### Selecting from crystals of space group P-4m2 by mean nearest-neighbour distance

We search 12 crystals of space group P-4m2 for a mean nearest-neighbour distance of 2.74 Å. The tolerance is 0.03 Å. Candidates are calculated one after the other with vdW-DF-cx in SIESTA.

The known mean atomic masses of the candidates are as follows.

```
candidate  mean atomic mass (u)
TlNiSb2                     127
AgGaS2                       60
Al2AsP                       40
ZrVO4                        34
GaIn5P6                      69
AlTlSb2                     119
WSiC2                        59
InAlSb2                      96
HfSn3O8                      55
VGe2Sn                       79
In2AsP                       84
RbVCuN2                      46
```

Among crystals of space group P-4m2, those with a higher mean atomic mass mostly have a larger mean nearest-neighbour distance, according to earlier results. The search uses this trend.

A first calculation, for In2AsP, gives 2.61 Å. Since this is too low, a crystal with a higher mean atomic mass is taken next: InAlSb2, with a mean atomic mass of 96 u, which gives 2.74 Å. This crystal matches the target of 2.74 Å. No further candidates are needed.